The strain along [0001] under uniaxial stress is sought at which CdSn3S4 (R-3m) has a volume per atom of 23.417 Å³ within 0.020 Å³. Each run is a PET-MAD-S 1.6 calculation in UPET. Runs can be performed at -3, -1.5, 0, +1.5 and +3 % and at no other setting.

The search begins at 0 %, giving 23.520 Å³. Because stretching a crystal usually gives it more volume, a value that is too high calls for a move to -1.5 %. That setting gives 23.429 Å³. This meets the target within the tolerance, and no further runs are needed.